## Searching among crystals of space group P3m1 that contain copper for a given Fermi velocity

The question is which of 15 crystals of space group P3m1 that contain copper reaches a Fermi velocity of 3.66 ×10⁵ m/s, within 0.30 ×10⁵ m/s. We answer it by calculating one candidate after the other with PBEsol in VASP. Below is the mean nearest-neighbour distance of each candidate, taken from earlier calculations.

<table>
<tr><th>candidate</th><th>mean nearest-neighbour distance (Å)</th></tr>
<tr><td>CuAgPdBi</td><td>2.69</td></tr>
<tr><td>TiCo2Cu</td><td>2.46</td></tr>
<tr><td>AlCuAgIr</td><td>2.56</td></tr>
<tr><td>CoCu</td><td>2.43</td></tr>
<tr><td>ZnCuS2</td><td>2.26</td></tr>
<tr><td>Al2CuPt</td><td>2.53</td></tr>
<tr><td>InCuAgSn</td><td>2.61</td></tr>
<tr><td>NbCo2Cu</td><td>2.48</td></tr>
<tr><td>Co2NiCu</td><td>2.42</td></tr>
<tr><td>CuRh</td><td>2.56</td></tr>
<tr><td>AlCoCu2</td><td>2.47</td></tr>
<tr><td>Co2CuW</td><td>2.48</td></tr>
<tr><td>NiCuIr</td><td>2.50</td></tr>
<tr><td>Cu2AgAu</td><td>2.59</td></tr>
<tr><td>TaCo2Cu</td><td>2.49</td></tr>
</table>

We let earlier results for crystals of space group P3m1 that contain copper guide the choice. In those, a larger mean nearest-neighbour distance mostly came with a higher Fermi velocity.

1. The first candidate is InCuAgSn, and its Fermi velocity comes out as 9.69 ×10⁵ m/s.
2. The result is above the target. We therefore try Co2NiCu, with a smaller mean nearest-neighbour distance of 2.42 Å, and obtain 3.50 ×10⁵ m/s.

This is the crystal we were looking for, and the search ends here after two runs.